Search of crystals that contain aluminium for a given minimum direct gap

vdW-DF-cx calculations in SIESTA 5.4.2, one candidate at a time, seek a minimum direct gap of 2.894 eV (within 0.100 eV) among 13 crystals that contain aluminium. All calculations use structures relaxed earlier with PBEsol.

The table gives the mean atomic mass, already known, for every candidate.

```
candidate     structure  mean atomic mass (u)
Al4GeO8            C2/m                 23.73
Al2Ga2SbAs3          Pm                 67.49
Al3GaSe6            R-3                 62.45
Al2GaInSe6           Cm                 71.23
AlGaIn2SbAs3       Pmm2                 84.11
GaAlAs2           I-42d                 61.64
AlInCu2O4          C2/m                 41.61
AlGa2In3P6         P31m                 58.06
Al2S3                Cc                 30.03
Al2AsP              R3m                 39.96
Al2Te3               Cc                 87.35
Al2Se3               Cc                 58.18
GaAlN2              R3m                 31.18
```

Among crystals that contain aluminium, those with a higher mean atomic mass have mostly had a smaller minimum direct gap in earlier results, and the choice of candidates follows this. Al3GaSe6 comes first and gives 0.313 eV. Since the value is too low, the search moves to a lower mean atomic mass: Al4GeO8 (23.73 u), giving 3.810 eV. A linear estimate from the last two results places the target near a mean atomic mass of 33.87 u. The closest remaining candidate is GaAlN2, at 31.18 u, giving 2.696 eV. The last two results, joined by a straight line, reach the target at a mean atomic mass of about 29.86 u. Of the remaining crystals, Al2S3 with 30.03 u is closest. It gives 2.946 eV. The result is within the tolerance, and this crystal is the one sought.